We are looking for a crystal among 10 crystals that contain antimony whose density is 5.9 g/cm³, to within 0.2 g/cm³. Each candidate is calculated with r2SCAN in VASP 6.6.1, one after the other. The following table lists the mean atomic mass of each candidate, known before the search.

| candidate | structure | mean atomic mass (u) |
|---|---|---|
| InAu2Sb3 | P3m1 | 146 |
| AlGa2InSb3P | P1 | 85 |
| Ga4InSbP4 | R3m | 64 |
| ScPb2SbO6 | Fm-3m | 68 |
| GaSb2AsP2 | Imm2 | 75 |
| In6SbAs5 | Pm | 99 |
| Mo3Sb7 | Im-3m | 114 |
| GeSnSb4Se8 | P2/m | 94 |
| GaAlSb2 | R-3m | 85 |
| AlIn2SbP2 | P3m1 | 73 |

For crystals that contain antimony, previous results suggest that the mean atomic mass and the density tend to rise together: a higher mean atomic mass mostly means a higher density. The search makes use of this.

A first run for AlIn2SbP2 yields 4.6 g/cm³.

Too low. We therefore moved to a higher mean atomic mass and took GeSnSb4Se8, with 94 u. It yields 5.9 g/cm³.

The result lies close enough to 5.9 g/cm³, which makes this crystal the one we wanted. The search ended after two runs.